# Tuning the electron affinity of MgO (rock salt) through the thickness of a film with (110) faces

We want to find the thickness of a film with (110) faces at which the electron affinity of MgO (rock salt) reaches 2.602 eV, within 0.010 eV. To answer this, we run PBEsol calculations in GPAW. All structures had first been relaxed with PBE, and the calculations were then done on those structures. Keep in mind that runs are possible at 6, 9, 12 and 15 Å and at no other settings.

The first run, at 15 Å, gives 2.568 eV.

Since the first run sat at an extreme setting and gave too low a value, only one direction is left to search. The next run used 12 Å. It gave 2.602 eV. With this, the target of 2.602 eV is met within the tolerance, and we stop.